Which of 14 crystals that contain mercury has a formation energy of -0.121 eV/atom, within 0.010 eV/atom? Candidates are calculated one at a time with TM in VASP 6.6.1. Previous calculations give these mean nearest-neighbour distances for the candidates.

| candidate | structure | mean nearest-neighbour distance (Å) |
|---|---|---|
| HgCdSe2 | P-4m2 | 2.65 |
| HgPbSe2 | P-4m2 | 2.78 |
| AlCuHg2Se4 | I-4 | 2.46 |
| Hg3PbTe4 | Pm-3m | 3.07 |
| Ag2HgSnSe2S2 | Cm | 2.50 |
| ZnHg3Te4 | P-43m | 2.71 |
| HgS | wurtzite | 2.56 |
| Zn3HgTe4 | P-43m | 2.66 |
| MgHgPb2As4 | I-4 | 2.64 |
| AlCdCuHgSe4 | I-4 | 2.46 |
| Hg4TeSe3 | Cmmm | 2.87 |
| ZnHgSe2 | P-4m2 | 2.53 |
| MgHgSe2 | P-4m2 | 2.60 |
| Cd5HgTe4Se2 | P3m1 | 2.74 |

For crystals that contain mercury, past results show a larger mean nearest-neighbour distance usually together with a higher formation energy. Candidates are picked accordingly.

A first calculation on MgHgPb2As4 returns 0.071 eV/atom. Above target, so the next pick is AlCuHg2Se4, whose mean nearest-neighbour distance, 2.46 Å, is smaller. Result: -0.333 eV/atom. A linear estimate from the last two results places the target near a mean nearest-neighbour distance of 2.55 Å. The closest remaining candidate is HgS (2.56 Å), which gives -0.116 eV/atom. Close enough to -0.121 eV/atom. This crystal is the one, found after three runs.